### Finding the share of Te replaced by Se that sets the density of Ge2BiSb3Te8 (Cm)

The density of Ge2BiSb3Te8 (Cm) should come to 6.13 g/cm³, give or take 0.02 g/cm³. We vary the share of Te replaced by Se and compute the density with PBEsol in the unnamed code. The available settings are 0, 37.5, 50, 75 and 100 %. No other settings can be run.

We start at 0 %. The result is 6.47 g/cm³.
The first run used an end setting and gave a value that was too high. Only settings on one side remain. The next is 37.5 %, which gives 6.32 g/cm³.
A linear estimate from the last two runs points to about 85 %. We run the nearest setting, 75 %, and get 6.12 g/cm³.
This is within the tolerance, so the search ends.